### Finding the pressure that gives InCuO2 (P4mm) a set lattice parameter a

Search over pressure for InCuO2 (P4mm): the lattice parameter a should come to 3.971 Å within 0.003 Å. Calculations: PET-OMat-S, UPET. Calculations can be done at 0, 2, 4 and 8 GPa only.

Initial setting 0 GPa gives 3.994 Å.
So far the result is too high. Because pressure usually shortens the lattice parameters, the search moves to 4 GPa. The result there is 3.954 Å.
On a straight line through the last two runs, the target falls at about 2.3 GPa. The run at 2 GPa, closest to that, gives 3.973 Å.
This is within the tolerance, so the search ends.